Among 13 films with (11-20) faces, we look for an ionisation energy of 5.870 eV, to within 0.070 eV, running PBE+D3(BJ) in CP2K for one candidate after another. Geometries come from an earlier relaxation with PBE. Each candidate's band gap, known from earlier calculations, is shown in the table.

```
candidate,crystal structure,film,band gap (eV)
Al2AsP(11-20),R3m,7.9 Å,1.315
In4CdAs4S(11-20),R3m,6.5 Å,0.737
AlGaPN(11-20),R3m,5.3 Å,0.654
ZnCdSe2(11-20),P3m1,8.4 Å,1.731
Al4GaP5(11-20),R3m,3.9 Å,2.225
Ga3SbAs2(11-20),P3m1,4.2 Å,1.297
ZnHgSe2(11-20),P3m1,8.5 Å,1.194
Ga2AsN(11-20),P3m1,7.3 Å,0.555
ZnCdO2(11-20),R3m,5.1 Å,1.115
GaInAsN(11-20),R3m,3.7 Å,1.245
K2Ge2CS(11-20),P3m1,7.0 Å,0.425
AuSbTe2(11-20),R3m,4.1 Å,0.149
AlInAsP(11-20),R3m,10.3 Å,0.935
```

Guiding the choice is a trend from earlier results for films with (11-20) faces: those with a larger band gap mostly have a higher ionisation energy. For Al2AsP(11-20), the first candidate, the ionisation energy is 5.678 eV. That is too low, so a crystal with a larger band gap is next: ZnCdSe2(11-20), whose band gap is 1.731 eV. It gives 5.873 eV. With a result matching 5.870 eV, this crystal is the one looked for. It took two runs.